The question was which of 11 crystals that contain molybdenum would reach a formation energy of −2.56 eV/atom, to within 0.10 eV/atom. To answer it, the formation energy was calculated for one candidate after another with PBEsol, using ABINIT. The table below gives the mean atomic mass of every candidate, which was known before the search.

| candidate | mean atomic mass (u) |
|---|---|
| TaMo2N3 (P-62m) | 69.15 |
| TaRuWMo (F-43m) | 140.45 |
| TaW2Mo (Heusler) | 161.15 |
| RuWMo2 (Heusler) | 119.20 |
| Mo2GeC (P6_3/mmc) | 69.14 |
| Li2ZrMoO6 (R3) | 29.70 |
| Cd2MoC2 (Imm2) | 68.96 |
| MoP (P4/nmm) | 63.46 |
| CaMoO4 (I4_1/a) | 33.34 |
| WMo (Cmmm) | 139.90 |
| MoSi2 (P6_222) | 50.71 |

Since earlier results for crystals that contain molybdenum mostly paired a higher mean atomic mass with a higher formation energy, this was used to decide which candidate to try.

The search began with MoSi2. Its formation energy came out as −0.57 eV/atom. Since the result was above the target, I moved to a lower mean atomic mass and took Li2ZrMoO6 (29.70 u). This gave −2.49 eV/atom. This matched the target of −2.56 eV/atom, and the search was stopped.